**Screening crystals that contain niobium for a chosen elastic constant C11**

This search covers 9 crystals that contain niobium. The target is an elastic constant C11 of 598.35 GPa, within 8.00 GPa, and each candidate gets its own r2SCAN+rVV10 run in VASP 6.6.1. For each candidate, the mean nearest-neighbour distance is known from earlier calculations:

| candidate | mean nearest-neighbour distance (Å) |
|---|---|
| KNbO3 (cubic perovskite) | 2.16 |
| NbRu3 (Cu3Au type) | 2.73 |
| Hf3NbO8 (Pm-3m) | 2.17 |
| NbIr3 (Cu3Au type) | 2.76 |
| NbFeSb (half-Heusler) | 2.56 |
| NbO (Pm-3m) | 2.10 |
| NbB2 (P6/mmm) | 2.01 |
| Nb3Au (Pm-3n) | 2.69 |
| RbNbO3 (cubic perovskite) | 2.18 |

Among crystals that contain niobium, mean nearest-neighbour distance and elastic constant C11 mostly move in opposite directions: a larger mean nearest-neighbour distance tends to mean a lower elastic constant C11. This guides our choice.

First candidate: NbFeSb, with 347.21 GPa. Below target. NbB2 has a smaller mean nearest-neighbour distance, 2.01 Å, and gives 603.68 GPa. This is the crystal we wanted. We stop here.